This part records a search among 11 crystals that contain aluminium for a minimum direct gap of 2.93 eV, within 0.08 eV. Each candidate was calculated on its own with vdW-DF-cx in SIESTA 5.4.2. All structures come from an earlier relaxation with r2SCAN, and I used them as they were.

The mean atomic mass of each candidate was already known. I list it below.

| candidate | structure | mean atomic mass (u) |
|---|---|---|
| GaAl3N4 | Pm | 25.8 |
| LiZr2AlO6 | Pmm2 | 31.2 |
| Al5InN6 | Cm | 27.8 |
| NaZr2AlO6 | Pmm2 | 32.8 |
| Al2GaInSbAs3 | P1 | 73.1 |
| Al3InN4 | Cm | 31.5 |
| ScAl3N4 | P3m1 | 22.7 |
| ScAl2In2N5 | I-4m2 | 39.9 |
| LuAl2CNO | R-3m | 45.2 |
| Hf2AlPt2Sb | I-42d | 149.3 |
| Al2In2BN5 | I-4m2 | 36.4 |

Earlier results show that, among crystals that contain aluminium, a higher mean atomic mass mostly goes with a smaller minimum direct gap. This guided which candidate I tried next.

For the first candidate, Al5InN6, I obtained 2.81 eV. Too low. I picked ScAl3N4 next, with a lower mean atomic mass of 22.7 u, and obtained 2.96 eV. This crystal is the one I was looking for, so the search ends here.